### Finding the pressure that gives CsBr (CsCl type) a wanted volume per atom

The task: find the pressure at which CsBr (CsCl type) has a volume per atom of 40.412 Å³, to within 0.400 Å³. Each run is a PET-MAD-S 1.6 calculation in UPET 0.3.1. The choice is limited to 0, 1.5, 3 and 6 GPa, the only settings at which runs can be made.

Start with 6 GPa: the result is 32.116 Å³. The value is too low. Since pressure lowers the volume per atom, the next setting to try is 3 GPa, which gives 35.021 Å³. Right direction, but not far enough. The next run, at 1.5 GPa, gives 37.025 Å³. From the last two runs, a linear estimate puts the target at about −1.0 GPa. At 0 GPa, the nearest available setting, the result is 40.436 Å³. That is close enough to the target of 40.412 Å³, and we are done after four runs.

The table below lists all runs described above, in the order in which they were made.

| pressure (GPa) | volume per atom (Å³) |
|---|---|
| 6 | 32.116 |
| 3 | 35.021 |
| 1.5 | 37.025 |
| 0 | 40.436 |